### Finding the biaxial strain in the (0001) plane at which K2NaCl3 (P-3m1) attains a chosen mean nearest-neighbour distance

The aim here is to find at which biaxial strain in the (0001) plane the mean nearest-neighbour distance of K2NaCl3 (P-3m1) comes to 3.033 Å, within 0.003 Å. I answer this with PBE calculations in CP2K 2026.2. Calculations can be carried out only at the following settings: -2.4, -1.2, 0, +1.2 and +2.4 %.

I started the search at +2.4 %, which gave 3.076 Å. It is known that stretching a crystal usually moves its atoms apart. As my value so far was too high, I moved to 0 %, where the calculation gave 3.046 Å.

A straight line through the last two runs reaches the target at about -1.0 %. The nearest available setting is -1.2 %, which gave 3.031 Å. The result agrees with the target within the tolerance, and the search was complete after three runs.

The table below lists all the runs described above in the order in which I carried them out.

```
strain (%)  mean nearest-neighbour distance (Å)
2.4                                       3.076
0                                         3.046
-1.2                                      3.031
```